There are 13 crystals of four elements to choose from. We want one whose band gap is 2.4 eV, within 0.2 eV, and we calculate one candidate at a time with PBEsol in Quantum ESPRESSO 7.5.

We start from what is known. The following table lists the mean atomic mass of each candidate.

```
candidate   structure  mean atomic mass (u)
AlGaB3N5          R3m                  19.9
ZnAgPO4           I-4                  38.3
Ni3IrSi3Ge         Pm                  65.6
AlInCdSe4         I-4                  81.4
CoSnBi2O6          R3                  69.2
TiZn4SiO8       F-43m                  33.2
NbSnPb2O6        P4mm                  72.2
Au2PbCO          Amm2                 125.8
Ga6SbAsP4          Cm                  61.6
ZrTaCN         P4/mmm                  74.5
La2YScO6       P2_1/c                  50.8
VTlAgF6         F-43m                  53.0
K2MgZnF6        Fm-3m                  28.2
```

In earlier results for crystals of four elements, crystals with a higher mean atomic mass mostly show a smaller band gap. The choice of candidate follows this trend. The search opens with VTlAgF6, whose band gap turns out to be 0.0 eV. The result falls short of the target. So we look for a lower mean atomic mass and take AlGaB3N5, with 19.9 u. Its result is 2.3 eV. We are now within the tolerance, so this is the crystal the search was meant to find.